I wanted to find the biaxial strain in the (001) plane at which the volume per atom of Zn5HgSe2S4 (Cm) reaches 21.832 Å³, within 0.020 Å³, using r2SCAN calculations in the unnamed plane-wave code. Calculations can be carried out at 0, +0.5, +1 and +1.5 % and at no other setting.

At 0 %, the first result was 21.546 Å³. At this point the result is too low. I know that stretching a crystal usually gives it more volume, so the next setting to try is +0.5 %. It gave 21.693 Å³. A straight line through the last two runs reaches the target at about +0.97 %. The nearest available setting is +1 %, which gave 21.840 Å³. The result lies within the tolerance of the target, so no further runs are needed.